At which strain along [0001] under uniaxial stress does the electronic permittivity of SiC (R3m) come to 6.640, within 0.005? This was answered with r2SCAN calculations in the unnamed plane-wave code. Runs were possible only at -2, -1, 0, +1 and +2 %.

A first calculation at 0 % returned 6.616.

Since the result was too low and the direction was not yet known, a run at +2 % was added. It returned 6.675.

A straight line through the two latest runs gave about +0.8 % for the target, so the next run was at +1 %, the closest available. It gave 6.643.

As this lay within the tolerance, the search stopped here, having used three runs.